Matching a target surface energy within a set of films with (10-10) faces that contain copper

Here we search among 12 films with (10-10) faces that contain copper for a crystal with a surface energy of 1.2 J/m², give or take 0.1 J/m². Each candidate is calculated separately with PBEsol in VASP 6.6.1. We can draw on earlier calculations here, since they give the mean nearest-neighbour distance of every candidate. The table that follows summarizes them.

| candidate | crystal structure | film | mean nearest-neighbour distance (Å) |
|---|---|---|---|
| Cu3AuSn4(10-10) | P-3m1 | 10.8 Å | 2.578 |
| AlGaCu2O4(10-10) | P-3m1 | 7.6 Å | 1.860 |
| CoCuSn2(10-10) | P-3m1 | 3.4 Å | 2.504 |
| NiCuSb2(10-10) | P-3m1 | 10.5 Å | 2.518 |
| Al2Cu(10-10) | P-3m1 | 14.7 Å | 2.496 |
| Al2CuIr(10-10) | P6_3mc | 10.8 Å | 2.466 |
| InCuO2(10-10) | R-3m | 4.8 Å | 1.872 |
| CuAuSb2(10-10) | P-3m1 | 3.7 Å | 2.627 |
| CoCu(10-10) | P-3m1 | 6.4 Å | 2.410 |
| CuAuSn2(10-10) | P-3m1 | 11.0 Å | 2.644 |
| Cu5W(10-10) | P6_322 | 3.9 Å | 2.434 |
| NiCu(10-10) | R-3m | 3.6 Å | 2.383 |

For films with (10-10) faces that contain copper, earlier results suggest that a larger mean nearest-neighbour distance usually goes together with a lower surface energy. This gives us a useful hint about which candidate to try next.

A first calculation for CoCu(10-10) gives 2.2 J/m². This is too high, so we next try a crystal with a larger mean nearest-neighbour distance: CuAuSn2(10-10), whose mean nearest-neighbour distance is 2.644 Å. It gives 0.8 J/m². Estimate by straight line: mean nearest-neighbour distance ≈ 2.577 Å. Next Cu3AuSn4(10-10) (2.578 Å): 0.9 J/m². This is too low, so we next try a crystal with a smaller mean nearest-neighbour distance: Al2CuIr(10-10), whose mean nearest-neighbour distance is 2.466 Å. It gives 2.2 J/m². From a linear estimate based on the last two results, the target lies at a mean nearest-neighbour distance of about 2.552 Å. Among those left, NiCuSb2(10-10) is nearest (2.518 Å) and gives 0.9 J/m². A linear estimate from the last two results gives a mean nearest-neighbour distance of about 2.506 Å. The closest remaining candidate is CoCuSn2(10-10), at 2.504 Å. The result is 1.2 J/m². So this is the crystal we were looking for, with a result close enough to 1.2 J/m². The search took six runs.